For Ag3Sn (Pmmn), the aim is a volume per atom of 19.02 Å³, within 0.01 Å³, by adjusting the strain along [010] under uniaxial stress. Each run is calculated with HISS in the unnamed code. No settings other than -1.5, -0.75, 0, +0.75 and +1.5 % were accessible to the calculations.

The search starts at 0 %, which gives 18.97 Å³. It is known that stretching a crystal usually gives it more volume. As the current value is too low, the next run uses +0.75 % and gives 19.02 Å³. The result meets the target of 19.02 Å³ within the tolerance, so the search stops here.